For AgW (Cmmm), we look for the pressure that gives a density of 15.12 g/cm³, accepting a deviation of 0.04 g/cm³. The runs are done with GPAW 26.7.0 at the PBEsol level. For this question, only the settings 0, 2.5, 5 and 7.5 GPa are open to us in the runs.

The starting point is 0 GPa, with a result of 15.05 g/cm³.

Known from physics: pressure raises the density. With the current value too low, the search moves to 2.5 GPa and obtains 15.24 g/cm³. No available setting meets the tolerance. The target of 15.12 g/cm³ falls between the results for the neighbouring settings 0 GPa and 2.5 GPa, yet both miss it by too much. Closest is 0 GPa, which gave 15.05 g/cm³. Interpolating linearly between the two results, the target would be reached at about 0.9 GPa.